Using PET-OMAD-S in UPET 0.3.1, runs on Ti4NbN5 (C2/m) are made at several values of strain along [100] under uniaxial stress until the density comes to 6.196 g/cm³, within 0.004 g/cm³. The accessible settings are limited to -2, -1, 0, +1 and +2 %, and the answer is therefore confined to these values.

Starting at +1 %, the calculation yielded 6.150 g/cm³. The present result is too low, and because stretching a crystal usually lowers its density, the appropriate side of the range is clear. The next run, at 0 %, returned 6.173 g/cm³.

A straight line through the last two runs reaches the target at about -1.0 %. The nearest available setting, -1 %, gave 6.196 g/cm³. The result agrees with the target of 6.196 g/cm³ within the tolerance, so no further runs are needed. The search took three runs.